This section searches 10 single layers for one with an effective hole mass of 0.415 mₑ within 0.020 mₑ. Each candidate's effective hole mass is calculated in turn with PBE, using GPAW.

The minimum direct gap of each candidate is known from earlier calculations and is listed below.

| candidate | minimum direct gap (eV) |
|---|---|
| Mg2GeSe6S | 1.481 |
| Hf2TiSe2S4 | 0.394 |
| LuBiI6 | 3.030 |
| AuBr | 2.081 |
| GaSbSe3 | 1.089 |
| WSe2 | 1.556 |
| AuCl | 2.242 |
| GeTe | 0.915 |
| AuI | 2.314 |
| Sn3Se4S2 | 0.872 |

For single layers, previous results indicate that the effective hole mass is mostly larger where the minimum direct gap is larger, and the search makes use of this.

The first candidate is AuBr, whose effective hole mass comes out at 0.546 mₑ. The result lies above the target. The next choice, WSe2, has a smaller minimum direct gap of 1.556 eV and gives 0.438 mₑ. Linear estimate from the last two results: minimum direct gap about 1.444 eV. Closest remaining candidate: Mg2GeSe6S, at 1.481 eV. Result: 0.630 mₑ. With Mg2GeSe6S the value drifted away from the target instead of approaching it. This indicates that the minimum direct gap is not the whole story, and the search continues. With the value above the target, a candidate with a smaller minimum direct gap is needed, and GaSbSe3 (1.089 eV) gives 0.413 mₑ. This crystal is therefore the one being looked for.